**Determination of the biaxial strain in the (0001) plane required for a target minimum direct gap in Ga3AlAs4 (P3m1)**

For Ga3AlAs4 (P3m1), the biaxial strain in the (0001) plane required to bring the minimum direct gap to 0.403 eV, within 0.009 eV, was established by a series of optB88-vdW calculations with CP2K 2026.2. The structures used here were obtained from a preceding relaxation with PBEsol. Runs can be performed only at the settings 0, +0.5, +1 and +1.5 %, and no intermediate values are accessible.

The first calculation, performed at 0 %, yielded 0.498 eV.

The first run sat at the edge of the available settings and exceeded the target. The search therefore moved inward to +1 %, where the result was 0.421 eV.

The direction of the last step was correct, but a larger change was needed. At +1.5 %, a value of 0.376 eV was found.

The target of 0.403 eV falls between the results obtained with +1 % and +1.5 %, which are neighbouring settings, yet neither result lies within the tolerance. The nearer value, 0.421 eV, corresponds to +1 %. An estimate of approximately +1.20 % is obtained by linear interpolation.